### Crystals of two elements: screening for a target density

This entry records a search among 8 crystals of two elements for one with a density of 14.63 g/cm³, to within 0.30 g/cm³. Candidates are calculated one after another using MACE-MPA-0 in MACE 0.3.16. The candidates and their known values of the mean atomic mass are listed below.

| candidate | structure | mean atomic mass (u) |
|---|---|---|
| Mn2Ni5 | Immm | 57.6 |
| PtRu3 | Imm2 | 124.6 |
| Co7Ni2 | P-31m | 58.9 |
| MoO3 | P6/mmm | 36.0 |
| GdSn3 | Cu3Au type | 128.3 |
| NiPt | R-3m | 126.9 |
| TaC | NiAs type | 96.5 |
| Ru5Re3 | Pmm2 | 133.0 |

Earlier results for crystals of two elements show that those with a higher mean atomic mass mostly have a higher density. This trend guides the choice of candidates here.

The search began with TaC. Its density came out as 13.78 g/cm³.

The value lies below the target. The next calculation was for PtRu3, which has a higher mean atomic mass (124.6 u), and the result was 14.61 g/cm³.

The result matches the target of 14.63 g/cm³, so this is the crystal that was looked for. The search took two runs.